Tuning the volume per atom of Au4SnSb (R3) by pressure

Using UPET with PET-MAD-S 1.6, we searched for the pressure that brought the volume per atom of Au4SnSb (R3) to 19.840 Å³, within a tolerance of 0.070 Å³. Only the settings 0, 2, 4, 6 and 8 GPa were available for the calculations.

A first calculation was performed at 0 GPa and yielded 20.587 Å³.
Because pressure lowers the volume per atom and the last result was too high, the search proceeded to 2 GPa. This run gave 20.186 Å³.
A linear estimate from the last two runs placed the target near 3.7 GPa. The run at 4 GPa, the closest available setting, yielded 19.832 Å³.
The result was accordingly accepted as matching the target of 19.840 Å³, and the search was stopped.